Among 12 crystals of space group Pmm2, one with a maximum zone-centre phonon frequency without LO shift of 664.91 cm⁻¹ (tolerance 20.00 cm⁻¹) is wanted. Candidates are calculated singly with PBEsol in VASP 6.6.1. The bulk modulus of each candidate is known from earlier calculations:

<table>
<tr><th>candidate</th><th>bulk modulus (GPa)</th></tr>
<tr><td>In4SbAsP2</td><td>56</td></tr>
<tr><td>Al3InSb2As2</td><td>58</td></tr>
<tr><td>ScZrTaV</td><td>117</td></tr>
<tr><td>Ga2In2Sb3As</td><td>50</td></tr>
<tr><td>Al4SbAs3</td><td>66</td></tr>
<tr><td>Si3PbC4</td><td>185</td></tr>
<tr><td>YCuTeO</td><td>79</td></tr>
<tr><td>GaInSbP</td><td>58</td></tr>
<tr><td>TaNb2VN4</td><td>342</td></tr>
<tr><td>MnFe3</td><td>323</td></tr>
<tr><td>GaInAsP</td><td>68</td></tr>
<tr><td>GaInBiP</td><td>51</td></tr>
</table>

Previous results for crystals of space group Pmm2 show bulk modulus and maximum zone-centre phonon frequency without LO shift rising together in most cases, with a higher bulk modulus usually paired with a higher maximum zone-centre phonon frequency without LO shift. This guides the selection.

The search begins with In4SbAsP2, whose maximum zone-centre phonon frequency without LO shift is 302.88 cm⁻¹. That is too low, so a crystal with a higher bulk modulus comes next: MnFe3, with a bulk modulus of 323 GPa. It gives 323.29 cm⁻¹. Below the target, so the search turns to a higher bulk modulus. TaNb2VN4, at 342 GPa, yields 660.28 cm⁻¹. This crystal matches the target of 664.91 cm⁻¹, and the search ends after three runs.